# Finding a crystal with a chosen electron affinity among single layers that contain sulfur

We search 9 single layers that contain sulfur for an electron affinity of 4.7 eV, within 0.1 eV. Each candidate needs its own calculation. These use PBE+D3(BJ) in GPAW. The band gap of each candidate was calculated earlier. The next table gives these values.

| candidate | band gap (eV) |
|---|---|
| HfSnS4 | 0.34 |
| In6Te2Se3S | 1.59 |
| TiSnS4 | 0.00 |
| Ga3Se2S | 2.17 |
| WS3 | 1.13 |
| Zr2TiSe3S3 | 0.26 |
| ZrSnS4 | 0.30 |
| Sn4TeSe4S3 | 0.69 |
| ZrHf2Se4S2 | 0.59 |

Earlier results for single layers that contain sulfur show a trend. Those with a larger band gap mostly have a smaller electron affinity. We use this to choose the next candidate.

We start with TiSnS4. The result is 6.3 eV.

The last result is too high. We therefore try WS3, whose band gap of 1.13 eV is larger. This gives 4.7 eV.

This is the crystal we were looking for. The search stops here.